At what biaxial strain in its plane is the band gap of Mo3Te2Se3S (single layer) equal to 1.398 eV, within 0.009 eV? We settle this with PBEsol calculations in VASP 6.6.1. Keep in mind that the runs are limited to -0.5, 0, +0.5 and +1 %.

Our first calculation is at 0 %, and it gives 1.425 eV.

That is too high, and one run cannot tell us which way to go, so we try +0.5 % next. It gives 1.378 eV. So the search ends without a match. Between 0 % and +0.5 % the result crosses 1.398 eV, yet both results miss the tolerance. We report +0.5 %, which gives 1.378 eV, as the closest. A linear estimate puts the target at about +0.29 %.